Our task is to find a crystal. It should have a band gap of 5.5 eV, within 0.1 eV. The candidates are 14 crystals that contain selenium, and we calculate them one by one with HSE06@PBE in GPAW. The crystal structures were relaxed before these calculations. This was done with another method, PBE.

Each candidate has a known mean atomic mass. The following table lists them.

| candidate | mean atomic mass (u) |
|---|---|
| NaLiTa2Se6 (R3) | 87 |
| Zn3HgSe2S2 (P3m1) | 77 |
| Mg4TeSeS2 (P3m1) | 46 |
| Ca4SeS3O12 (Pm) | 26 |
| MgSe (P6_3mc) | 52 |
| ZnBeSe2 (P3m1) | 58 |
| Zn6Cd2Te2SeS5 (Cmm2) | 69 |
| Sn2SeS3 (R-3m) | 69 |
| ZnCd3Se4 (Pmm2) | 90 |
| BaPt2Se3 (P4_12_12) | 127 |
| Pb2SeS (P4mm) | 131 |
| Rb2K2SeS4 (Cmm2) | 51 |
| Mg4TeSe2S (I-42m) | 52 |
| Zn2HgTe2Se (I-4m2) | 111 |

For crystals that contain selenium, a higher mean atomic mass mostly goes with a smaller band gap. Earlier results show this. It helps us pick the next candidate.

The first candidate is MgSe. Its band gap comes out as 3.4 eV. The target is higher than this. We move to a crystal with a lower mean atomic mass. That is Ca4SeS3O12, at 26 u. The result is 5.5 eV. This crystal fits. The search is over.